We're looking among 9 crystals that contain zinc for one with a Debye temperature of 257 K, give or take 2 K. Each candidate is calculated with Stillinger-Weber in LAMMPS, one after the other. Earlier calculations give us the volume per atom for each candidate. They are collected here:

| candidate | structure | volume per atom (Å³) |
|---|---|---|
| ZnS | wurtzite | 19.748 |
| Zn5CdTeS5 | P3m1 | 22.030 |
| Zn6Te4SeS | C222 | 25.987 |
| Zn3CdHg2S6 | P1 | 22.289 |
| Zn4Cd2TeSe2S3 | Cm | 23.775 |
| Zn2Cd2Te2SeS | Amm2 | 27.190 |
| Zn2Cd2TeSeS2 | Fmm2 | 25.105 |
| Zn2CdS3 | I-4m2 | 21.348 |
| Zn2Cd2TeSe3 | Fmm2 | 26.597 |

So for crystals that contain zinc, the earlier results suggest a rule: when the volume per atom is larger, the Debye temperature is mostly lower. We use that to pick candidates.

For the first run we take Zn5CdTeS5 and get 317 K.

The result is above the target, so we pick a crystal with a larger volume per atom, namely Zn2Cd2Te2SeS at 27.190 Å³, and get 245 K.

If we draw a straight line through the last two points, the target sits at a volume per atom near 26.330 Å³. The closest remaining candidate is Zn2Cd2TeSe3, at 26.597 Å³, which gives 257 K.

This result falls within the tolerance, which makes this crystal the one being looked for.